The biaxial strain in the (100) plane at which the volume per atom of TiO2 (Pnma) reaches 11.16 Å³, within 0.02 Å³, is sought by calculations with PET-OMAD-S in UPET 0.3.1. Calculations can be carried out at -1.2, 0, +1.2 and +2.4 % and at no other settings.

The search is started at 0 %, where 11.31 Å³ is obtained.
The value obtained so far is too high. Since stretching a crystal usually gives it more volume, -1.2 % was run next, and 11.15 Å³ was obtained.
The result is close enough to 11.16 Å³, so the search is ended. In total, two runs were made.